Calculations with HSE06 in VASP are used to search 8 films with (100) faces for one whose surface energy comes to 0.95 J/m², allowing a deviation of 0.04 J/m², with one candidate calculated at a time.

The mean nearest-neighbour distance of each candidate, known from earlier calculations, is listed in the following table.

| candidate | crystal structure | film | mean nearest-neighbour distance (Å) |
|---|---|---|---|
| SrZnAsF(100) | P4/nmm | 6.1 Å | 2.42 |
| TaNO(100) | P2_1/c | 9.8 Å | 1.98 |
| Ga2In3P5(100) | I-4m2 | 8.0 Å | 2.43 |
| CdAg2SiTe4(100) | I-42m | 9.4 Å | 2.59 |
| InAlN2(100) | Pna2_1 | 8.6 Å | 1.89 |
| Ta2ZnO6(100) | P4_2/mnm | 9.5 Å | 1.90 |
| K2S3(100) | Cmc2_1 | 14.3 Å | 2.50 |
| Al2AsP(100) | Pmn2_1 | 9.8 Å | 2.36 |

Among films with (100) faces, a larger mean nearest-neighbour distance has mostly gone together with a lower surface energy in earlier results, which provides a guide for the search.

The first candidate is CdAg2SiTe4(100), and its surface energy is calculated to be 0.47 J/m². Since this is too low, a crystal with a smaller mean nearest-neighbour distance is taken next: Al2AsP(100), with a mean nearest-neighbour distance of 2.36 Å, which gives 0.80 J/m². With the value too low, the next choice is Ta2ZnO6(100), which has a smaller mean nearest-neighbour distance of 1.90 Å and gives 0.93 J/m². It follows that this is the crystal being looked for, found after three runs.